I searched for the pressure at which the lattice parameter a of AlCuPt (Imma) comes to 4.700 Å, with a tolerance of 0.003 Å, running r2SCAN in VASP 6.6.1. Keep in mind that I can only compute at 0, 2.5, 5 and 10 GPa.

At 0 GPa the first calculation gives 4.707 Å. The result so far is too high, and pressure usually shortens the lattice parameters. That points to 2.5 GPa, and the run there gave 4.691 Å. Between the neighbouring settings 0 GPa and 2.5 GPa, the result crosses 4.700 Å, yet both miss the tolerance. The best I have is 0 GPa, at 4.707 Å. If you draw a straight line between the two, it reaches 4.700 Å at about 1.1 GPa.